The question is at what thickness of a film with (10-10) faces the mean nearest-neighbour distance of AlAs (wurtzite) equals 2.415 Å, give or take 0.002 Å. Each run is a PET-MAD-S 1.6 calculation in UPET. The choice is limited to 6.9, 10.4, 13.9 and 17.4 Å. Settings in between can't be run.

The first run, at 13.9 Å, gives 2.425 Å. The value is above the target. To see which way the setting acts, we try 17.4 Å and get 2.432 Å.

The result moved away from the target, so we go to the other side, at 6.9 Å, and get 2.394 Å. The target is crossed somewhere between 6.9 Å and 13.9 Å, so we try 10.4 Å. The result is 2.414 Å. That meets the target. At 10.4 Å, the value is 2.414 Å, and the search took four runs.

Every calculation mentioned above appears below, in running order.

```
thickness (Å)  mean nearest-neighbour distance (Å)
13.9                                         2.425
17.4                                         2.432
6.9                                          2.394
10.4                                         2.414
```